At which pressure does the electron mean free path at 300 K of Ta2C (CdI2 type) come to 18.9 nm, within 0.1 nm? This is determined with r2SCAN in the unnamed plane-wave code. Calculations are available only at 0, 3, 6 and 9 GPa.

At 0 GPa, the first run yields 17.7 nm. The value from the first run, made at an extreme setting, is below the target. The search therefore moves to the settings on one side, starting with 6 GPa, which gives 18.8 nm. The target of 18.9 nm is thus met within tolerance, after two runs.